The task is to find, among 9 crystals of space group P2/m, a crystal whose formation energy is -0.48 eV/atom to within 0.10 eV/atom. Each candidate is calculated in turn with PBE, using VASP.

The mean atomic mass of every candidate is known in advance and is given in the following table.

| candidate | mean atomic mass (u) |
|---|---|
| Cr2CuS4 | 42.3 |
| RuW3 | 163.1 |
| Ti2CoRuSi8 | 40.0 |
| LiV2AgO4 | 35.1 |
| YSc2N3 | 36.8 |
| TaRe2Mo | 162.3 |
| Ru5Si2Ge | 79.3 |
| TiSi3O8 | 21.7 |
| BaTiF6 | 37.4 |

Among crystals of space group P2/m, earlier results show that the formation energy is mostly higher when the mean atomic mass is higher, which gives us a sensible order in which to test the candidates. Our first choice is BaTiF6. Its formation energy is -3.20 eV/atom. Because the value is below the target, we look for a higher mean atomic mass and take TaRe2Mo (162.3 u). Its result is -0.06 eV/atom. Since we are above the target, the next candidate should have a lower mean atomic mass. We choose Cr2CuS4, whose mean atomic mass is 42.3 u, and get -0.53 eV/atom. This crystal is therefore the one we were looking for, and the search ends here.